### How to find the biaxial strain in the (100) plane that gives Ba2TiTaO6 (P4/mmm) a wanted in-plane stress

Using PBE in VASP, we calculate the in-plane stress of Ba2TiTaO6 (P4/mmm) at several settings of the biaxial strain in the (100) plane, looking for the one that gives -3.76 GPa within 0.70 GPa. Runs are available at -2, -1, +1 and +2 % and at no other settings.

Starting at -2 %, the calculation returns -7.57 GPa. The result is too low, and more stretching needs more tensile stress. Following that, we choose -1 % for the next run and obtain -3.55 GPa.

That result is close enough to -3.76 GPa, and we can stop. Exactly -3.76 GPa would come at roughly -1.05 %, as interpolation between the runs shows.